## Films with (110) faces: selection by surface energy

Target: a surface energy of 0.91 J/m², within 0.03 J/m², among 13 films with (110) faces. Each candidate is calculated separately with Stillinger-Weber in LAMMPS.

The mean nearest-neighbour distance of each candidate, known from earlier calculations, is listed below.

```json
[
  {"candidate": "HgSe(110)", "crystal structure": "zinc blende", "film": "13.1 Å", "mean nearest-neighbour distance (Å)": 2.6343},
  {"candidate": "ZnSe(110)", "crystal structure": "zinc blende", "film": "10.0 Å", "mean nearest-neighbour distance (Å)": 2.4546},
  {"candidate": "ZnTe(110)", "crystal structure": "zinc blende", "film": "6.4 Å", "mean nearest-neighbour distance (Å)": 2.6421},
  {"candidate": "ZnS(110)", "crystal structure": "zinc blende", "film": "5.7 Å", "mean nearest-neighbour distance (Å)": 2.3392},
  {"candidate": "CdS(110)", "crystal structure": "zinc blende", "film": "10.5 Å", "mean nearest-neighbour distance (Å)": 2.5266},
  {"candidate": "CdTe(110)", "crystal structure": "zinc blende", "film": "6.9 Å", "mean nearest-neighbour distance (Å)": 2.8170},
  {"candidate": "CdZnS2(110)", "crystal structure": "I-42d", "film": "7.9 Å", "mean nearest-neighbour distance (Å)": 2.3957},
  {"candidate": "Zn2CdS3(110)", "crystal structure": "Cmc2_1", "film": "11.7 Å", "mean nearest-neighbour distance (Å)": 2.3767},
  {"candidate": "CdSe(110)", "crystal structure": "zinc blende", "film": "11.0 Å", "mean nearest-neighbour distance (Å)": 2.6197},
  {"candidate": "HgS(110)", "crystal structure": "zinc blende", "film": "18.7 Å", "mean nearest-neighbour distance (Å)": 2.5366},
  {"candidate": "Cd3SeS2(110)", "crystal structure": "Cmc2_1", "film": "6.3 Å", "mean nearest-neighbour distance (Å)": 2.5440},
  {"candidate": "GaN(110)", "crystal structure": "zinc blende", "film": "9.6 Å", "mean nearest-neighbour distance (Å)": 1.9536},
  {"candidate": "HgTe(110)", "crystal structure": "zinc blende", "film": "13.8 Å", "mean nearest-neighbour distance (Å)": 2.7972}
]
```

Earlier results for films with (110) faces show that those with a larger mean nearest-neighbour distance mostly have a lower surface energy. This guides the choice of candidates.

Run 1: ZnTe(110), surface energy 0.72 J/m². Too low. Moving to a smaller mean nearest-neighbour distance, Cd3SeS2(110) (2.5440 Å) is calculated next and gives 0.86 J/m². A straight line through the last two results puts the target at a mean nearest-neighbour distance of about 2.5090 Å. Of the remaining candidates, CdS(110) comes nearest (2.5266 Å). It gives 0.92 J/m². This crystal satisfies the tolerance for the target value 0.91 J/m², which ends the search after three runs.